We searched 13 crystals of space group R3m for one with a maximum zone-centre phonon frequency without LO shift of 600.07 cm⁻¹, within 10.00 cm⁻¹, computing the maximum zone-centre phonon frequency without LO shift of each candidate in turn with SevenNet-l3i5 in SevenNet 0.13.0. Earlier calculations provide the mean nearest-neighbour distance for the candidates, as summarised in the table.

```
candidate   mean nearest-neighbour distance (Å)
HfTi3VN5                                  2.128
CaMg2HgSe4                                2.834
AlAgTeS                                   2.677
In4SbAs2P                                 2.670
Ti3Co8Mo                                  2.468
Al2GaIn2P5                                2.411
In5As2P3                                  2.598
Ga5As2P3                                  2.399
ZrNbC                                     2.235
Cs2HfI3Cl3                                2.942
Al4GaSb3P2                                2.517
GaBSbAs                                   2.238
Al5As2P3                                  2.396
```

Among crystals of space group R3m, a larger mean nearest-neighbour distance has mostly gone with a lower maximum zone-centre phonon frequency without LO shift in earlier results, and this guides which candidate to try.

The first candidate is Ga5As2P3, whose maximum zone-centre phonon frequency without LO shift comes out as 341.00 cm⁻¹. The result is under the target, so the next choice was HfTi3VN5, with its smaller mean nearest-neighbour distance of 2.128 Å. It gives 603.76 cm⁻¹. This lies within the tolerance around the target of 600.07 cm⁻¹, so this crystal is the one sought, found after two runs.